Which thickness of a film with (100) faces gives Sc2AlIn2N5 (C2/m) the work function I want

The question here is which thickness of a film with (100) faces gives Sc2AlIn2N5 (C2/m) a work function of 5.18 eV, within 0.01 eV. I calculated it with r2SCAN in VASP 6.6.1. Runs are possible at 4.6, 9.1, 13.7 and 18.3 Å and at no other settings.

Starting at 4.6 Å, I get 5.01 eV. Since the starting setting was already an extreme one and the result was too low, I could only move in one direction. The next run, with 13.7 Å, gives 5.18 eV. The target of 5.18 eV is met within the tolerance, and the search stops.